## Finding the biaxial strain in the (100) plane that brings HfSn3O8 (Cmmm) to a chosen electronic permittivity

To find where the electronic permittivity of HfSn3O8 (Cmmm) comes to 4.381, within 0.008, we vary the biaxial strain in the (100) plane and calculate each setting with PBEsol in VASP. Only the settings -2.25, -1.5, -0.75 and 0 % are available for calculation.

The first run, at 0 %, gives 4.537. The search starts at an extreme setting, and the value there is too high. That leaves only one direction to go. Setting −1.5 % comes next and yields 4.427. A linear estimate places the target around −2.13 %. We take the nearest setting, −2.25 %, and obtain 4.378. The value falls inside the tolerance around the target, which ends the search after three runs.